Question: at which pressure does the volume per atom of BaTiO3 (cubic perovskite) reach 12.609 Å³, within 0.020 Å³? Answered by calculations with rigid-ion Morse in LAMMPS 22 Jul 2025. Given: calculations can be carried out at 0, 1.5, 3 and 4.5 GPa and at no intermediate or further setting.

Run 1 (0 GPa): 12.825 Å³. It is known that pressure lowers the volume per atom. With the value too high, the search moves to 1.5 GPa, which gives 12.710 Å³. By a straight line through the last two points, the target lies at about 2.8 GPa. Next run at 3 GPa, the nearest possible setting, gives 12.600 Å³. The target is 12.609 Å³, and this result is within the tolerance. Total: three runs.